Dependence of the density of YSc2AlN4 (Cm) on biaxial strain in the (100) plane

This section determines the biaxial strain in the (100) plane at which the density of YSc2AlN4 (Cm) reaches 4.74 g/cm³, within 0.01 g/cm³, using PET-OMAD-S calculations in UPET. Runs can be carried out at -1.5, -0.75, 0, +0.75 and +1.5 %, and at no other setting.

The first run, at +1.5 %, gives 4.68 g/cm³. Physical reasoning fixes the next step. The present value is too low, and stretching a crystal usually lowers its density, so the search continues with 0 %, giving 4.79 g/cm³. By a linear estimate through the last two points, the target lies at about +0.68 %. The next run therefore uses +0.75 % and gives 4.74 g/cm³. The result therefore matches the target of 4.74 g/cm³ within the tolerance, and no further runs are needed.

All runs described above appear in the table below, in the order of their execution.

```json
[
  {"strain (%)": 1.5, "density (g/cm³)": 4.68},
  {"strain (%)": 0, "density (g/cm³)": 4.79},
  {"strain (%)": 0.75, "density (g/cm³)": 4.74}
]
```